The aim is to identify one of 10 crystals of space group Pmm2 with a longitudinal speed of sound of 5.6 km/s, accurate to 0.1 km/s, and MACE-MPA-0 calculations in MACE are carried out candidate by candidate. Listed below is the known mean atomic mass of each candidate crystal.

\begin{tabular}{lr}
\hline
candidate & mean atomic mass (u) \\
\hline
Al3In3AsP5 & 55 \\
FeCo2Pt & 92 \\
AlAg6As & 94 \\
Co2AgIr & 104 \\
Cd4Te2SeS & 102 \\
Zn2Cd2Te2SeS & 90 \\
TiNbW2C4 & 70 \\
Co6NiPt & 76 \\
Ti2TaNbCu2Ru2 & 87 \\
Fe2CoNi4Pt & 75 \\
\hline
\end{tabular}

Since earlier results for crystals of space group Pmm2 show that those with a higher mean atomic mass mostly have a lower longitudinal speed of sound, the mean atomic mass of each candidate offered a guide to where its longitudinal speed of sound would lie. Beginning with Al3In3AsP5, one obtains a longitudinal speed of sound of 5.9 km/s. As the result exceeds the target, the search turns to a crystal with a higher mean atomic mass, namely TiNbW2C4 (70 u), and obtains 7.1 km/s. The result for TiNbW2C4 has moved away from the target, contrary to the rule of thumb, so the mean atomic mass is evidently not all that matters. Because the last value is too high, Zn2Cd2Te2SeS is chosen next for its higher mean atomic mass of 90 u, yielding 3.6 km/s. Joining the last two results by a straight line suggests a mean atomic mass near 79 u. The nearest remaining candidate is Co6NiPt, with 76 u, for which the result is 5.5 km/s. This crystal is therefore the one that was sought, and the search ended there.